Tuning ZrTi3N4 (R-3m) to a wanted in-plane stress by varying the biaxial strain in the (0001) plane

At what biaxial strain in the (0001) plane does ZrTi3N4 (R-3m) reach an in-plane stress of 3.50 GPa, to within 0.70 GPa? Calculations with MACE-MPA-0 in MACE 0.3.16 can settle this. You can't pick an arbitrary value here. Runs are possible only at -1.6, -0.8, +0.8 and +1.6 %.

Starting at +1.6 %, the run gives 6.86 GPa. The value so far is too high. Since more stretching needs more tensile stress, the next setting to try is +0.8 %, and that gives 3.50 GPa. That is within the tolerance, so the search stops here.